The aim is a transverse strain of 0.195 % for GaP (zinc blende), within 0.040 %, by changing the strain along [111] under uniaxial stress. Each setting was calculated with PBEsol, using VASP. One thing to be aware of is that the setting cannot be varied freely. Runs are possible at -2, -1, +1 and +2 % and at no other values.

A first run at −2 % gives 0.393 %. The current result is too high, and a crystal that is stretched in one direction usually shrinks across it. Putting those two together, the next setting to try was +1 %. It gave −0.181 %. Drawing a straight line through the last two results puts the target at roughly −1.0 %. The closest setting I could use is −1 %, and it gives 0.191 %. That is close enough to 0.195 %, so no further runs were needed.